Among 13 crystals with the fcc structure, a crystal is sought whose transverse speed of sound lies within 0.08 km/s of 1.66 km/s. The transverse speed of sound is obtained candidate by candidate from MACE-MPA-0 calculations in MACE 0.3.16. Earlier calculations provide the mean nearest-neighbour distance for every candidate, as set out in the following table.

| candidate | mean nearest-neighbour distance (Å) |
|---|---|
| Pb | 3.54 |
| La | 3.73 |
| Tc | 2.75 |
| Fe | 2.44 |
| Pm | 3.66 |
| Ag | 2.94 |
| Rh | 2.71 |
| Co | 2.49 |
| Y | 3.58 |
| Ac | 4.00 |
| Hf | 3.16 |
| Pd | 2.80 |
| Pt | 2.81 |

Among crystals with the fcc structure, earlier results indicate that a larger mean nearest-neighbour distance mostly goes with a lower transverse speed of sound. The selection of candidates is guided accordingly. The search started from Pb, for which the calculated transverse speed of sound is 0.95 km/s. Because the result is too low, a candidate with a smaller mean nearest-neighbour distance followed, namely Hf with 3.16 Å. The calculated value is 1.51 km/s. The last two results, taken on a straight line, point to a mean nearest-neighbour distance of approximately 3.06 Å. This is best matched among the remaining crystals by Ag, with 2.94 Å. The result was 1.62 km/s. The result matches the target of 1.66 km/s, so this is the crystal that was looked for.